### RuSi (P2_13): finding the right share of Si replaced by Ge for a target density

Take RuSi (P2_13). Which share of Si replaced by Ge gives it a density of 8.3 g/cm³, to within 0.1 g/cm³? We'll find out by running HSE06 in the unnamed plane-wave code. We can't pick any setting we like. We can run at 0, 25, 50, 87.5 and 100 %, and only there.

The first run is at 25 %, and it gives 8.9 g/cm³.
That's too high. One run doesn't tell us which way to go. So we try 0 % next. It gives 8.3 g/cm³.
Close enough to 8.3 g/cm³. We can stop.